Exercise: which of 12 crystals that contain molybdenum has an elastic constant C11 of 388 GPa, within 10 GPa? The elastic constant C11 is calculated with SevenNet-l3i5 in SevenNet 0.13.0, one candidate at a time.

Start from mean nearest-neighbour distance, known for each candidate from earlier calculations.

| candidate | structure | mean nearest-neighbour distance (Å) |
|---|---|---|
| Hf3Mo3Si2C4 | P-3m1 | 2.282 |
| HfMoSiC | R3m | 2.309 |
| ZrMoSe8 | P422 | 2.575 |
| Hf3Mo3Sn2 | R32 | 2.737 |
| VCo2MoSi2 | P-4m2 | 2.371 |
| TaNbCo9Mo | R3m | 2.480 |
| VMo2C3 | P-6m2 | 2.159 |
| ZrMoN2 | R-3m | 2.247 |
| Ti3Al2Mo3C4 | P-3m1 | 2.235 |
| VMoC | R3m | 2.052 |
| MoSi2C3 | P3m1 | 1.917 |
| ReMoO6 | P4/mmm | 1.897 |

Earlier results for crystals that contain molybdenum show mean nearest-neighbour distance and elastic constant C11 mostly moving in opposite directions: a larger mean nearest-neighbour distance, a lower elastic constant C11. The next candidate is chosen accordingly.

The first candidate is Hf3Mo3Si2C4, with an elastic constant C11 of 322 GPa. Since the value is too low, VMo2C3 follows, its mean nearest-neighbour distance being smaller at 2.159 Å. It yields 537 GPa. A linear estimate places the target at about 2.244 Å in mean nearest-neighbour distance. Of the remaining crystals, ZrMoN2 (2.247 Å) is nearest. Result: 393 GPa. This is the one looked for. It agrees with 388 GPa within the tolerance.